### Searching films that contain gallium for a given surface energy

Which of 8 films that contain gallium has a surface energy of 0.581 J/m², within 0.007 J/m²? We calculate the surface energy with PBEsol in VASP, one candidate at a time.

Previous calculations provide the mean nearest-neighbour distance of all candidates, and the following table summarizes them.

```
candidate,crystal structure,film,mean nearest-neighbour distance (Å)
Sc3Ga2N5(001),C2/m,9.8 Å,2.0231
Al3Ga2As2P3(010),Cm,3.9 Å,2.3187
Al3GaSb4(11-20),R3m,4.4 Å,2.6180
GaIn4As5(11-20),R3m,6.4 Å,2.5751
GaAlSb2(100),P-4m2,6.5 Å,2.6580
AlGa2Sb2As(100),I-4m2,5.3 Å,2.7264
Al3Ga2Sb4As(11-20),R3m,8.6 Å,2.5893
Al2GaSbAs2(11-20),P3m1,6.2 Å,2.4876
```

The choice of the next candidate follows a trend seen in earlier results for films that contain gallium: a larger mean nearest-neighbour distance mostly comes with a lower surface energy.

We take Al2GaSbAs2(11-20) first and obtain a surface energy of 0.687 J/m².

The value lies above the target. We therefore choose GaIn4As5(11-20), with a larger mean nearest-neighbour distance of 2.5751 Å, and obtain 0.579 J/m².

The crystal therefore satisfies the condition, and the search stops here.